We look among 8 crystals of three elements for one whose effective hole mass equals 1.014 mₑ to within 0.060 mₑ. Each candidate in turn receives an LDA calculation in SIESTA. Before these calculations, we relax the crystal structures with PBEsol. The starting point is the minimum direct gap of each candidate, which earlier calculations supply as follows.

| candidate | minimum direct gap (eV) |
|---|---|
| Al4GaSb5 (R3m) | 0.60 |
| SiGeO4 (P2_1/c) | 2.79 |
| CdPb2Se3 (P-3m1) | 0.49 |
| YTaO4 (P-4m2) | 2.67 |
| AlBAs2 (P-4m2) | 0.72 |
| Li3AsO4 (Pmn2_1) | 4.19 |
| YAlN2 (P3m1) | 2.49 |
| ScInO3 (R-3) | 3.43 |

Earlier calculations on crystals of three elements reveal a trend: the crystals with a larger minimum direct gap mostly show a larger effective hole mass as well. The search follows this trend. The search starts with Al4GaSb5. Its effective hole mass is 0.123 mₑ. Too low a value calls for a larger minimum direct gap. With 2.49 eV, YAlN2 fits, and its calculation yields 1.795 mₑ. The value lies above the target. We therefore choose AlBAs2, with a smaller minimum direct gap of 0.72 eV, and obtain 0.225 mₑ. After three runs, the search ends without a match. The results so far, together with the rule that guides the search, place the wanted crystal at a minimum direct gap between 0.72 eV and 2.49 eV, but none of the untried candidates falls in that range. The closest result belongs to YAlN2, at 1.795 mₑ.